# Selecting one of the crystals that contain carbon by its minimum direct gap

To find a minimum direct gap of 1.20 eV, within 0.10 eV, among 12 crystals that contain carbon, I ran rev-vdW-DF2 calculations in VASP 6.6.1 for one candidate after another.

The table below gives the volume per atom of the candidates, taken from earlier calculations.

```
candidate    structure  volume per atom (Å³)
GeSiC2           P-3m1                 12.83
B2SeC              R3m                 11.23
Se2C              Cmce                 28.15
SrSnCO            P3m1                 19.04
TiSiC2          P6_3mc                 11.74
MgCN2             R-3m                 10.88
HfSiC2          P6_3mc                 13.12
ZrSiC2          P6_3mc                 13.32
SiC           wurtzite                 10.45
SiCN2           Pmn2_1                  9.02
SnC           wurtzite                 16.24
BaPb2C2O6F2       R-3m                 13.94
```

The choice of the next candidate is guided by earlier results for crystals that contain carbon, in which a larger volume per atom mostly coincided with a smaller minimum direct gap.

1. The calculation for B2SeC, the first candidate, gives 2.88 eV.
2. That is too high, so the next candidate should have a larger volume per atom: SrSnCO, at 19.04 Å³. It gave 0.55 eV.
3. Draw a straight line through the last two points. It reaches the target at a volume per atom of roughly 16.86 Å³. SnC, at 16.24 Å³, is the closest match left. It gives 0.81 eV.
4. A linear estimate from the last two points places the target near a volume per atom of 12.04 Å³. The closest remaining candidate is TiSiC2, at 11.74 Å³, which yielded 1.18 eV.

This is the crystal in question, and the search ends after four runs.